**Target mean nearest-neighbour distance for Zn6Te3Se2S (Pm): scan of biaxial strain in the (001) plane**

At which biaxial strain in the (001) plane does the mean nearest-neighbour distance of Zn6Te3Se2S (Pm) reach 2.5003 Å within 0.0030 Å? Determined by calculations with Stillinger-Weber in LAMMPS 22 Jul 2025. Calculations can be run at -3, -1.5, 0, +1.5 and +3 % and at no other settings.

Run 1 at 0 %: 2.4775 Å. The result is too low, and stretching a crystal usually moves its atoms apart. The search therefore continues with +1.5 %, giving 2.4904 Å. A straight line through the last two results points to about +2.7 %. The nearest setting, +3 %, gives 2.5004 Å. That matches 2.5003 Å within tolerance, and the search stops here, after three runs.